Of 11 sheets that contain gallium, which reaches an ionisation energy of 5.99 eV (tolerance 0.03 eV)? Each candidate is calculated in turn with r2SCAN+D3(BJ) in the unnamed plane-wave code. Candidates and their band gap from prior calculations:

| candidate | form | band gap (eV) |
|---|---|---|
| Ga3InSe4 | 2 layers | 1.795 |
| ZnGa2S4 | 2 layers | 1.670 |
| Ga4SeS5 | single layer | 2.474 |
| Ga2SnI6 | single layer | 2.613 |
| GaHO2 | single layer | 3.385 |
| GaS | 3 layers | 2.182 |
| AlGaTe2 | 2 layers | 1.707 |
| GaTeCl | 2 layers | 2.631 |
| Ga2SeS | single layer | 2.608 |
| Al2GaTe3 | single layer | 2.016 |
| GaIn2Se3 | 2 layers | 1.647 |

For sheets that contain gallium, band gap and ionisation energy have mostly risen together in earlier results: a larger band gap, a higher ionisation energy. Candidates are picked accordingly. For Ga3InSe4, calculated first, the result is 5.83 eV. A larger band gap should raise the result. Candidate Al2GaTe3 (2.016 eV) gives 5.17 eV. Contrary to the expected trend, Al2GaTe3 ends up further from the target. The band gap does not account for everything. Being below the target, this result points to a crystal with a larger band gap. GaHO2, whose band gap is 3.385 eV, gives 6.01 eV. This crystal is the one sought. Search complete.